The pressure is sought at which the lattice parameter c of PdPb2 (I4/mcm) reaches 5.8687 Å, within 0.0020 Å. This is answered by calculations with r2SCAN in VASP. Only the settings 0, 0.5, 1 and 1.5 GPa are available for runs.

The first run is made at 0 GPa. It gives 5.8952 Å.

1 GPa is chosen next. The reason is that the current value is too high and pressure usually shortens the lattice parameters. The run at 1 GPa gives 5.8678 Å. The target of 5.8687 Å is therefore reached within the tolerance. The search stops here.